## Thickness of a film with (11-20) faces as a means of fixing the density of states near the Fermi level of NbN (WC type)

Aim: to find the thickness of a film with (11-20) faces at which the density of states near the Fermi level of NbN (WC type) reaches 0.532 states/eV per atom, within 0.004 states/eV per atom. Method: PW91 calculations in SIESTA. The crystal structures had been relaxed beforehand with LDA. The available settings are limited to 5.8, 7.3, 8.8 and 10.2 Å, and each run uses one of these.

First setting: 7.3 Å. Result: 0.540 states/eV per atom. The value exceeds the target, and one run does not show which way to go, so 5.8 Å is tried next. It gives 0.578 states/eV per atom. The result moved away from the target, so the direction is reversed and 8.8 Å is tried, yielding 0.530 states/eV per atom. With this result inside the tolerance, the search is concluded.